We want the share of Si replaced by C at which Si (diamond) has a density of 2.53 g/cm³, within 0.08 g/cm³. The calculations for this are done with PET-OMAD-S in UPET 0.3.1. One practical point before we go on: calculations can be done only at 0, 25, 62.5, 87.5 and 100 %.

We start at 25 % and get 2.74 g/cm³. Too high. To see which way the value moves, we need a second run, this time at 62.5 %. It gives 3.28 g/cm³. A straight line through the last two runs reaches the target at about 10 %. The nearest setting available is 0 %, and it gives 2.33 g/cm³. Between 0 % and 25 % there are no other settings to try, and the target of 2.53 g/cm³ falls between their results. Neither result is within the tolerance, though. The best we have is 0 %, at 2.33 g/cm³. A straight-line estimate puts the target at about 12 %.